This part concerns MgSiO3 (R-3). Using r2SCAN calculations in VASP, I search for the biaxial strain in the (11-20) plane at which its median optical transition energy is 14.063 eV, give or take 0.050 eV. Runs are possible only at -3, -1.5, 0, +1.5 and +3 %, so the answer has to come from these settings.

At 0 % I get 14.331 eV. The result lies above the target. To find out which way to go, I added a run at -1.5 %, with a result of 14.572 eV. The linear estimate from the last two runs is about +1.7 %. At +1.5 %, the nearest setting I can use, the result is 14.079 eV. With that, the target of 14.063 eV is met within the tolerance, after three runs in total.